## Copper-doped crystals: selection by substitution energy

Search across 12 copper-doped crystals. Target substitution energy: -0.7 eV ± 0.1 eV. Each candidate is run with SevenNet-l3i5 in SevenNet 0.13.0.

For each candidate, distance to the site's neighbours is already known from earlier calculations:

```
candidate   crystal structure                      defect  mean distance to neighbours (Å)
FeCo3Ni3Pt              P-4m2  Cu-doped, cell of 32 atoms                           2.5915
LiGa2Pd               Heusler  Cu-doped, cell of 32 atoms                           2.6688
Mg3H3N                  Pm-3m  Cu-doped, cell of 28 atoms                           2.1215
Co3NiSi8                 Pmmm  Cu-doped, cell of 24 atoms                           2.4134
MgHgTeSe                  R3m  Cu-doped, cell of 28 atoms                           2.5089
CeMgPd                  P-62m  Cu-doped, cell of 27 atoms                           3.0211
Ta6AgAu                  Pm-3  Cu-doped, cell of 32 atoms                           2.8499
MgNi4S8                  R-3m  Cu-doped, cell of 26 atoms                           2.3781
TaBe2             cubic Laves  Cu-doped, cell of 24 atoms                           2.7414
MgTa2O6              P4_2/mnm  Cu-doped, cell of 36 atoms                           2.1218
Cd2SeS                   P3m1  Cu-doped, cell of 36 atoms                           2.4083
Ti                        hcp  Cu-doped, cell of 36 atoms                           2.8347
```

Among copper-doped crystals, earlier results link a larger distance to the site's neighbours to a lower substitution energy in most cases. The search uses this to pick the next candidate. The first crystal calculated is Cu-doped FeCo3Ni3Pt, with a substitution energy of 0.0 eV. The result is above target, so Cu-doped TaBe2, with a larger distance to the site's neighbours of 2.7414 Å, is next. It gives -0.1 eV. Result too high. Next candidate Cu-doped Ta6AgAu, distance to the site's neighbours 2.8499 Å, larger than before. Result -0.7 eV. Match found after three runs: this is the crystal that was sought.